# Finding the biaxial strain in the (001) plane that gives YAl4GaN6 (Cm) a set minimum direct gap

The biaxial strain in the (001) plane is sought at which the minimum direct gap of YAl4GaN6 (Cm) comes to 4.795 eV (tolerance 0.010 eV). Method: PBE0@PBE in GPAW 26.7.0. Each structure was first relaxed with PBE. The search is restricted to the settings -0.5, 0, +0.5 and +1 %.

The first run, at +1 %, gives 4.627 eV.

Since the first run, at an end setting, already gave a value that is too low, only one side is left. Next: 0 %, giving 4.791 eV.

The target of 4.795 eV is met within the tolerance, and the search stops here.